## Screening crystals of space group R-3m that contain rhodium by density of states near the Fermi level

Which of 12 crystals of space group R-3m that contain rhodium has a density of states near the Fermi level of 1.35 states/eV per atom, within 0.05 states/eV per atom? We calculate the density of states near the Fermi level for one candidate at a time with PBEsol in GPAW. The mean nearest-neighbour distance of every candidate is known from earlier calculations. The table lists them.

```
candidate   mean nearest-neighbour distance (Å)
AlRh                                       2.57
Rh4AsP                                     2.39
TiRh                                       2.62
Rh4PbAs                                    2.46
CuRh                                       2.60
Rh3Pb2Se2                                  2.56
Rh4SiAs                                    2.42
Rh4SnAs                                    2.46
Al2Cu5Rh                                   2.46
NiRh                                       2.56
PdRhO2                                     2.00
Al4NiRhRu2                                 2.53
```

In crystals of space group R-3m that contain rhodium, a larger mean nearest-neighbour distance tends to come with a higher density of states near the Fermi level. Earlier results show this, and it steers the next pick.

The first calculation, for Rh3Pb2Se2, gives a density of states near the Fermi level of 0.49 states/eV per atom.

The result falls short of the target, so a larger mean nearest-neighbour distance is needed. CuRh has 2.60 Å and gives 1.34 states/eV per atom.

This is the crystal we looked for.